## Finding a crystal with a chosen density among crystals of space group I4/mmm

The search covers 10 crystals of space group I4/mmm. Its aim is a density of 7.23 g/cm³, within 0.10 g/cm³. Each step is one calculation with PBEsol in VASP 6.6.1. For each candidate, the mean atomic mass is known in advance:

```
candidate,mean atomic mass (u)
PbTe,167
Ti,48
As,75
YNi2B2C,40
CuO,40
SrCu2As2,73
SiO2,20
MgAu2Se2,115
CaPd2Ge2,80
CaPd2As2,81
```

This search draws on earlier results for crystals of space group I4/mmm. In those, the density was mostly higher when the mean atomic mass was higher. The next candidate is chosen accordingly. The calculation for As comes first. Its density is 6.60 g/cm³. The value is too low. The search moves to a higher mean atomic mass. For CaPd2As2, with 81 u, the result is 7.20 g/cm³. This crystal is the one that was looked for.